This search covered 14 crystals that contain gallium and sought an effective hole mass of 7.37 mₑ, within 0.02 mₑ. Each candidate was calculated individually with PBEsol using VASP. For each candidate, the minimum direct gap had been obtained in earlier calculations. These values are shown below.

\begin{tabular}{lr}
\hline
candidate & minimum direct gap (eV) \\
\hline
Ga2AsP (Cmm2) & 1.07 \\
Al3Ga2As2P3 (R3m) & 1.29 \\
Al2GaP2N (Imm2) & 0.77 \\
Ga2Cu2TeS3 (C2) & 0.58 \\
Ga3In3AsP5 (P3m1) & 0.58 \\
GaAlP2 (I-42d) & 1.47 \\
Al3GaB2N6 (P1) & 4.42 \\
SrCaGa2H2F8 (I4/mmm) & 4.53 \\
ZnAlGaS4 (I-4) & 2.85 \\
LuGaO3 (cubic perovskite) & 3.77 \\
Al4Ga3InN8 (Cm) & 2.06 \\
Al3GaAs2P2 (P3m1) & 1.30 \\
Y2ScGaN4 (R-3m) & 1.34 \\
Ga8AsP7 (Cm) & 0.85 \\
\hline
\end{tabular}

Previous results on crystals that contain gallium showed the minimum direct gap and the effective hole mass mostly rising together, those with a larger minimum direct gap having a larger effective hole mass. This guided the search. The search started with Y2ScGaN4 and obtained 0.56 mₑ. As the result was too low, SrCaGa2H2F8 followed, with a larger minimum direct gap of 4.53 eV. It gave 7.37 mₑ. This value fell within the tolerance, so the crystal was accepted and the search was concluded.